Among 14 crystals of three elements, we look for a mean nearest-neighbour distance of 2.437 Å, allowing 0.040 Å. Candidates are calculated one after another with PBE in VASP. We list the known mean atomic mass for each candidate here.

| candidate | mean atomic mass (u) |
|---|---|
| Co4Cu5Pt3 (Pmm2) | 95 |
| Pt3TeO6 (R3) | 81 |
| ScAl2P3 (P-6m2) | 32 |
| Ge2N2O (Imm2) | 38 |
| CsCuBr3 (P6_3/mmc) | 87 |
| ZrIn2N3 (Immm) | 60 |
| Fe2Co3Ni3 (Pmmm) | 58 |
| Ta2ZnO6 (P4_2/mnm) | 58 |
| Cs2PtI6 (Fm-3m) | 136 |
| ZnHgS2 (Cm) | 83 |
| PdTeSe (P2_1/c) | 104 |
| NaCuO (P4/mmm) | 34 |
| K2PtH6 (Fm-3m) | 31 |
| Na2ICl (P4/mmm) | 52 |

For crystals of three elements, earlier results suggest that the mean nearest-neighbour distance is mostly larger where the mean atomic mass is higher, and the search follows this trend.

Starting with Ta2ZnO6, we obtain a mean nearest-neighbour distance of 2.009 Å. Since the value falls short, we try CsCuBr3, whose mean atomic mass is higher at 87 u. It gives 2.858 Å. Drawing a straight line through the latest two results gives a mean atomic mass of about 73 u. We calculate Pt3TeO6 (81 u) and obtain 2.053 Å. The value is too low, and ZnHgS2, having a higher mean atomic mass of 83 u, is therefore examined. It gives 2.416 Å. That matches the target of 2.437 Å, so this is the crystal sought.